The goal is a volume per atom of 31.01 Å³ for ZnTe (zinc blende), within 0.30 Å³. We vary the share of Zn replaced by Hg and calculate with PET-OMAD-S in UPET. Calculations are available only at 0, 25, 50, 75 and 100 %.

The first run, at 25 %, gives 29.56 Å³.

This is too low. One run does not show which way to go. A second run at 0 % gives 28.01 Å³.

A straight line through the last two runs reaches the target at about 48 %. The nearest available setting is 50 %. It gives 31.16 Å³.

This value is close enough to 31.01 Å³. The search is complete after three runs.